The target for ZnS (P6_3mc) is a mean nearest-neighbour distance of 2.2905 Å, within 0.0008 Å. The setting to find is the biaxial strain in the (0001) plane, and LDA calculations in CP2K 2026.2 are used for it. The available settings are -0.75, 0, +0.75 and +1.5 %, and no others.

At +1.5 %, the result is 2.3059 Å.

We are too high at the moment. Since stretching a crystal usually moves its atoms apart, +0.75 % is the sensible next step. It comes out at 2.3032 Å.

Closer, but not there yet. We continue to 0 % and get 2.2977 Å.

A linear estimate from the last two points puts the target near −0.98 %. We run the closest available setting, −0.75 %, and get 2.2900 Å.

Close enough to the target of 2.2905 Å. The search ends after four runs.